Tuning the ionisation energy of Ga2InAs3 (I-4m2) by thickness of a film with (100) faces

This entry determines, by PBE calculations in GPAW, the thickness of a film with (100) faces at which Ga2InAs3 (I-4m2) attains an ionisation energy of 4.885 eV within 0.006 eV. Calculations can be done at 4.2, 6.2, 8.3 and 10.4 Å and at no other settings.

The run at 10.4 Å comes first and gives 4.836 eV.

I began at an extreme setting, and the value came out too low. That leaves the settings on a single side, and of these I take 6.2 Å next. The result is 4.900 eV.

The target lies between the results at 6.2 Å and 10.4 Å, so I run next at 8.3 Å, between the two. It gives 4.884 eV.

The result falls inside the tolerance, and I stop the search at this point.